## Searching among crystals of four elements for a given basal-plane lattice thermal conductivity at 300 K

The task is to find, among 10 crystals of four elements, a crystal whose basal-plane lattice thermal conductivity at 300 K is 18.8 W/(m K) to within 1.0 W/(m K). Each candidate is calculated in turn with PBEsol, using VASP.

The table below lists the transverse speed of sound of every candidate, taken from earlier calculations.

\begin{tabular}{lrr}
\hline
candidate & structure & transverse speed of sound (km/s) \\
\hline
NaLi2LaSb2 & P-3m1 & 2.612 \\
Al2GaAs2P & I-4m2 & 3.340 \\
LiAlGeO4 & I-4 & 3.216 \\
Mg2Zn2TeS3 & P3m1 & 2.342 \\
Mg2Zn2CdTe5 & I-4m2 & 1.789 \\
Al3In2As2P3 & R3m & 3.058 \\
ScAlGa2N4 & P-4m2 & 3.873 \\
AlGa2InAs4 & P-4m2 & 2.715 \\
Al3SbAsP & P3m1 & 3.201 \\
Zn2GaIn3O8 & R-3m & 3.117 \\
\hline
\end{tabular}

Earlier results for crystals of four elements show that those with a higher transverse speed of sound mostly have a higher basal-plane lattice thermal conductivity at 300 K, and we use this to guide the choice of candidates.

1. Our first choice is Al3SbAsP. Its basal-plane lattice thermal conductivity at 300 K is 29.7 W/(m K).
2. The result lies above the target. Following the rule of thumb, we pick a crystal whose transverse speed of sound is lower, namely AlGa2InAs4 (2.715 km/s), and obtain 18.8 W/(m K).

This matches the target of 18.8 W/(m K), so the search stops after two runs.